Among 13 crystals of three elements, we look for a band gap of 1.77 eV, within 0.20 eV. One candidate at a time, SCAN calculations in VASP give the band gap. All structures come from a prior relaxation with PBEsol.

We start from the mean atomic mass, already known for all candidates:

```
candidate  structure  mean atomic mass (u)
AlBN2         Pmc2_1                    16
Ru2SiGe       P4/mmm                    76
NbGe3O8        P-4m2                    37
Al2GaSb3          Cc                    81
WTeO6         P4/mmm                    51
Zr3Hf3N8        R-3m                    66
HfW2O6            C2                    71
PdIrSi2       P2_1/m                    89
Cr2CoO4       spinel                    32
Zr3HfSe8          P1                    90
Ta2WMo2         Fmmm                   148
La2ScS3         Immm                    70
Mg3B2O6         Pnnm                    17
```

Earlier results for crystals of three elements show that those with a higher mean atomic mass mostly have a smaller band gap. We use this to guide the choice.

1. The first candidate is Ta2WMo2, and its band gap comes out as 0.00 eV.
2. We need a higher result, so we take Zr3HfSe8, with a lower mean atomic mass of 90 u. The calculation gives 0.54 eV.
3. This is too low, so we move to a crystal with a lower mean atomic mass: La2ScS3, with 70 u. It gives 0.00 eV.
4. Contrary to the rule of thumb, the value for La2ScS3 lies further off, so the mean atomic mass is not the whole story. We need a higher result, so we take NbGe3O8, with a lower mean atomic mass of 37 u. The calculation gives 0.00 eV.
5. The value falls short, and AlBN2 (mean atomic mass 16 u, which is lower) comes next, giving 4.56 eV.
6. A straight line through the last two results puts the target at a mean atomic mass of about 29 u. Of the crystals left, Cr2CoO4 comes nearest, with 32 u. It gives 1.83 eV.

This crystal matches the target of 1.77 eV, and the search ends.